Among 11 crystals that contain tungsten, one with an effective electron mass of 0.43 mₑ, within 0.02 mₑ, was sought. Candidates were calculated one after another with PBEsol, using SIESTA 5.4.2.

The following table lists the minimum direct gap of every candidate, as obtained in earlier calculations.

```
candidate         minimum direct gap (eV)
Zn2CdWO6 (Imm2)                      1.44
K2WO4 (spinel)                       5.01
NbVWO8 (Cm)                          1.72
W3MoO12 (P4)                         0.60
Ba2CaWO6 (Fm-3m)                     2.77
WSnO5 (Pmc2_1)                       0.55
WPb2O5 (Pnma)                        1.91
Ba2WPbO6 (I4/m)                      2.01
W3MoSe12 (P4)                        0.50
ZnWN2 (P6_3/mmc)                     1.65
MgWO4 (P2/c)                         3.30
```

The search was guided by a trend seen earlier for crystals that contain tungsten: where the minimum direct gap was larger, the effective electron mass was mostly larger as well.

The first candidate was W3MoO12, whose effective electron mass came out as 0.22 mₑ.

A candidate with a larger minimum direct gap was needed because the result was too low. Zn2CdWO6, with 1.44 eV, gave 0.42 mₑ.

The crystal therefore met the requirement, and the search stopped here.